For TaNi2 (I4/mmm), I searched for the pressure that sets its lattice parameter a to 3.09 Å, within 0.01 Å, using PET-MAD-S 1.6 in UPET. I could only run the calculations at 0, 5, 10 and 15 GPa, so the answer has to come from those settings.

At 0 GPa, the result is 3.14 Å.

So far the value was too high. It is well established that pressure usually shortens the lattice parameters, so the next setting to try was 10 GPa, and it gave 3.09 Å. This falls within the tolerance, and I stopped there.